Which biaxial strain in the (001) plane brings the minimum direct gap of Sb2S3 (Pnma) to 1.932 eV? We accept results within 0.020 eV. Each run is done with VASP at the HSE06+D3(BJ) level. We did not relax the structures again here. They had already been relaxed with r2SCAN+D3(BJ). The list of possible settings is fixed: 0, +1.5, +3 and +4.5 %. Runs at other settings are not possible.

The search begins at +4.5 %, with a result of 1.620 eV. Run one sat at the edge of the available settings. The value it gave was too low. So the search can only move one way from here. Next up is +3 %, which gives 1.762 eV.

From a linear estimate, the target lies at about +1.2 %. We pick +1.5 %, the nearest available setting, and get 1.925 eV. The target is met at +1.5 %, which gives 1.925 eV. The search took three runs.